At which pressure does CaF2 (fluorite) attain a minimum direct gap of 7.989 eV (tolerance 0.030 eV)? This is addressed with PBE+D3(BJ) calculations performed in ABINIT. All structures had been relaxed with PBEsol prior to these calculations. Calculations are available only at the following settings: 0, 2, 4 and 8 GPa.

An initial run at 8 GPa gives 8.219 eV. With the first result, obtained at the end of the range, exceeding the target, the remaining candidates all lie on one side. 2 GPa follows and yields 7.858 eV. A straight line through the last two runs reaches the target at about 4.2 GPa. The nearest available setting, 4 GPa, gives 7.987 eV. With this result inside the tolerance, the search concludes after three runs.